Which of 11 films with (001) faces has an electron affinity of 1.99 eV, within 0.10 eV? Electron affinity is calculated one candidate at a time with PW91 in GPAW. All structures had been relaxed with PBEsol before these calculations.

Earlier calculations give the band gap of each candidate:

\begin{tabular}{lrrr}
\hline
candidate & crystal structure & film & band gap (eV) \\
\hline
SnO2(001) & rutile & 6.4 Å & 0.903 \\
ZnP2(001) & P4\_12\_12 & 9.2 Å & 1.425 \\
Li2HIO(001) & Pnma & 13.0 Å & 3.839 \\
TiO2(001) & – & 9 Å, O at the surface & 2.670 \\
MnWO4(001) & P2/c & 10.0 Å & 0.836 \\
TeO2(001) & – & 9 Å, Te at the surface & 2.437 \\
PbTe(001) & rock salt & 16.1 Å & 0.861 \\
MgZr2O5(001) & Cmcm & 15.6 Å & 3.587 \\
Si2Te3O10(001) & – & 9 Å, Si at the surface & 3.337 \\
Si(001) & diamond & 10.9 Å, H-capped & 1.196 \\
ZrTiO4(001) & P2/c & 12.7 Å & 2.270 \\
\hline
\end{tabular}

For films with (001) faces, earlier results link a larger band gap mostly to a smaller electron affinity, which guides the next choice. Beginning with PbTe(001), the result is 3.55 eV. To bring the result down, TeO2(001) was tried, having a larger band gap of 2.437 eV. It gives 2.88 eV. The result is too high, so Si2Te3O10(001) follows, its band gap larger at 3.337 eV. Result 3.11 eV. Si2Te3O10(001) moved away from the target, against the rule of thumb, so band gap is not all that counts. The search continues. To bring the result down, Li2HIO(001) was tried, having a larger band gap of 3.839 eV. It gives 2.01 eV. It is within tolerance, so this is the crystal sought.